Using r2SCAN in VASP, I searched for the thickness of a film with (010) faces at which the calculated ionisation energy of LiC (Immm) equals 6.47 eV to within 0.01 eV. Before these calculations, I had relaxed all structures with PBEsol. Calculations can be carried out only at the following settings: 4.8, 7.2, 9.6 and 12 Å.

I began at 4.8 Å and obtained 6.23 eV. My first run, at an end of the range of settings, fell short of the target. With every remaining setting on one side of it, I continued with 7.2 Å and obtained 6.42 eV. The value moved toward the target without reaching it. I therefore continued to 12 Å and obtained 6.47 eV. With this value inside the tolerance, I stopped the search after three runs in total.